We require a crystal, from 12 crystals that contain tin, whose bulk modulus is 44 GPa (tolerance 5 GPa). Each candidate is calculated in turn with the unnamed plane-wave code at the r2SCAN level. The table below lists the mean nearest-neighbour distance of every candidate, as obtained in earlier calculations.

| candidate | structure | mean nearest-neighbour distance (Å) |
|---|---|---|
| CdSnAs2 | I-42d | 2.63 |
| Zn6SnO8 | Fm-3m | 2.10 |
| SiSn3C4 | P-43m | 2.02 |
| SnSe2 | Fd-3m | 2.72 |
| SiSn | rock salt | 2.81 |
| Ge2SnN4 | I-42d | 1.88 |
| Si6GeSn | Cm | 2.39 |
| Cs2SnCl6 | Fm-3m | 2.73 |
| MgScGaSnN4 | Pm | 2.01 |
| CaSn3Se4 | Pm-3m | 3.00 |
| SiSnC2 | P3m1 | 1.95 |
| SiSn | zinc blende | 2.61 |

The selection draws on earlier results for crystals that contain tin, in which a larger mean nearest-neighbour distance has mostly been accompanied by a lower bulk modulus.

1. First candidate: Ge2SnN4, giving a bulk modulus of 163 GPa.
2. Since the value is too high, the search moves to a larger mean nearest-neighbour distance and takes SnSe2 (2.72 Å), which yields 37 GPa.
3. From the last two results, a linear estimate puts the target at a mean nearest-neighbour distance of roughly 2.67 Å. Among those left, CdSnAs2 is nearest with 2.63 Å. It yielded 55 GPa.

Outcome: no match found. The guiding rule, taken together with the results so far, places the mean nearest-neighbour distance of the required crystal between 2.63 Å and 2.72 Å. No untried candidate lies in that interval. Closest result recorded: SnSe2, with 37 GPa.